The target was a lattice parameter c of 32.1394 Å for Y2ScInN4 (R3m), within 0.0500 Å, reached by varying the pressure. The calculations used MACE-MPA-0 in MACE. Runs were possible only at 0, 4, 8 and 16 GPa.

The search started at 0 GPa, which gave 32.5667 Å. It is known that pressure usually shortens the lattice parameters. Because the current value was too high, 4 GPa was chosen next. It gave 32.2784 Å. The result moved toward the target but fell short. A run further on, at 8 GPa, gave 32.0228 Å. The target, 32.1394 Å, was bracketed by 4 GPa and 8 GPa but not reached within the tolerance by either. Of the two, 8 GPa was closer and gave 32.0228 Å. On a straight line between the results, the target fell at about 6.2 GPa.

For reference, each run is listed below in order of execution.

```
pressure (GPa)    c (Å)
0               32.5667
4               32.2784
8               32.0228
```